# Finding the biaxial strain in the (11-20) plane that gives Si2Ge (P3m1) a chosen density

The aim is to find the biaxial strain in the (11-20) plane at which Si2Ge (P3m1) has a density of 3.47 g/cm³, within 0.01 g/cm³. Method: PBEsol in GPAW. The available settings are -2.4, -1.6, -0.8 and 0 %, and no others can be run.

The first run, at 0 %, gives 3.40 g/cm³. The current value is too low. It is known that stretching a crystal usually lowers its density. This points to -0.8 %, and the run there gives 3.44 g/cm³. A linear estimate from the last two runs puts the target near -1.40 %. The closest setting, -1.6 %, gives 3.48 g/cm³. This is within the tolerance of the target, so the search ends.

The runs, in the order in which they were carried out, are as follows.

| strain (%) | density (g/cm³) |
|---|---|
| 0 | 3.40 |
| -0.8 | 3.44 |
| -1.6 | 3.48 |